Among 14 crystals that contain cobalt, we look for a density of states near the Fermi level of 0.42 states/eV per atom within 0.03 states/eV per atom. Candidates are run one after another, with AM05 in Elk. All crystal structures had been relaxed with PBEsol before these calculations. The table lists the known mean atomic mass of every candidate.

| candidate | mean atomic mass (u) |
|---|---|
| FeCo (CsCl type) | 57.4 |
| Fe2CoNi (P4/mmm) | 57.3 |
| TaCo2Rh (P4/mmm) | 100.4 |
| GdCo3B2 (P6/mmm) | 59.3 |
| ZrCo3B2 (P6/mmm) | 48.3 |
| CoCu (R-3m) | 61.2 |
| FeCo3 (Cu3Au type) | 58.2 |
| YCo3B2 (P6/mmm) | 47.9 |
| CoSi2 (fluorite) | 38.4 |
| CoCu (WC type) | 61.2 |
| Al2CoCu (P4/mmm) | 44.1 |
| AlCo (CsCl type) | 43.0 |
| CoCu (CsCl type) | 61.2 |
| AlCoCu (half-Heusler) | 49.8 |

Earlier results show a trend for crystals that contain cobalt. A higher mean atomic mass usually comes with a higher density of states near the Fermi level. We choose candidates with this in mind. The search begins with CoCu (R-3m). The result is 1.00 states/eV per atom. The value is above the target. We move to a lower mean atomic mass and try CoSi2 (38.4 u), which gives 0.34 states/eV per atom. From the last two results, a straight line gives about 41.2 u for the mean atomic mass. We take AlCo (43.0 u) and get 0.42 states/eV per atom. The result meets the target of 0.42 states/eV per atom, so this is our crystal.